A worked search: the band gap of crystals of space group P4

Which of 10 crystals of space group P4 had a band gap of 1.70 eV, within 0.06 eV? To find out, we calculated the band gap of one candidate at a time, using PBEsol in GPAW 26.7.0. For each candidate, the formation energy was available from earlier calculations, and we gathered these values into the table below.

```json
[
  {"candidate": "TaV2PO10", "formation energy (eV/atom)": -2.22},
  {"candidate": "TaV2SbO10", "formation energy (eV/atom)": -2.18},
  {"candidate": "TaV2BiO10", "formation energy (eV/atom)": -2.01},
  {"candidate": "NbCrS2O10", "formation energy (eV/atom)": -1.70},
  {"candidate": "NbCrSe2O10", "formation energy (eV/atom)": -1.25},
  {"candidate": "NbCrTe2O10", "formation energy (eV/atom)": -1.50},
  {"candidate": "W3MoO12", "formation energy (eV/atom)": -2.13},
  {"candidate": "CrW3O12", "formation energy (eV/atom)": -1.98},
  {"candidate": "W3SeO12", "formation energy (eV/atom)": -1.66},
  {"candidate": "TaNbV2O10", "formation energy (eV/atom)": -2.55}
]
```

We used a trend seen in earlier results for crystals of space group P4: those with a higher formation energy mostly had a smaller band gap. This guided which candidate we picked.

The search started with TaV2BiO10. The calculation gave 0.51 eV. Since the value was too low, the next candidate needed a lower formation energy. We took TaNbV2O10 (-2.55 eV/atom), which gave 1.66 eV. Since this matched the target of 1.70 eV closely enough, we had found the crystal we wanted.